The search looks for the pressure that brings the lattice parameter c of C4S3N5 (P-1) to 9.537 Å within 0.020 Å, using rVV10 calculations in the unnamed code. Calculations can be run at 0, 1, 2 and 4 GPa and at no other settings.

A first run at 0 GPa yields 9.926 Å. So far the value is too high. Given that pressure usually shortens the lattice parameters, 2 GPa is run next and produces 9.689 Å. From a straight line through the last two results, the target lies near 3.3 GPa. At 4 GPa, the closest available setting, the result is 9.537 Å. That is close enough to 9.537 Å, and no further runs are made.